I look among 11 films with (111) faces for one with a density of states near the Fermi level of 1.12 states/eV per atom, within 0.04 states/eV per atom. Each candidate is calculated separately with PBEsol in SIESTA.

Earlier calculations give the mean nearest-neighbour distance for each candidate, as listed here.

```
candidate,crystal structure,film,mean nearest-neighbour distance (Å)
Ni2Pd3(111),–,"11 Å, Ni at the surface",2.567
PdRu2(111),–,"13 Å, Pd at the surface",2.607
La3Mg(111),–,"9 Å, La at the surface",3.490
Cd(111),–,"13 Å, Cd at the surface",3.083
NiRu2(111),–,"13 Å, Ni at the surface",2.555
Co2Pd3(111),–,"11 Å, Co at the surface",2.564
Ru(111),–,"13 Å, Ru at the surface",2.614
LiCd(111),Fd-3m,11.5 Å,2.782
LaMgPt2(111),–,"9 Å, Pt at the surface",2.767
In2Au(111),antifluorite,7.5 Å,2.851
Nb(111),bcc,12.3 Å,2.710
```

Among films with (111) faces, earlier results show that a larger mean nearest-neighbour distance mostly comes with a lower density of states near the Fermi level. So I use the mean nearest-neighbour distance to decide which candidate to try. Starting with PdRu2(111), I find 1.21 states/eV per atom. Too high. The next candidate should have a larger mean nearest-neighbour distance, so I pick Ru(111) (2.614 Å), which gives 1.23 states/eV per atom. The rule of thumb fails for Ru(111), whose result moved away from the target. Clearly mean nearest-neighbour distance does not decide everything. I continue. Since the value is too high, I move to Nb(111), whose mean nearest-neighbour distance is larger at 2.710 Å. The result is 1.11 states/eV per atom. This is the crystal I was after, which ends the search.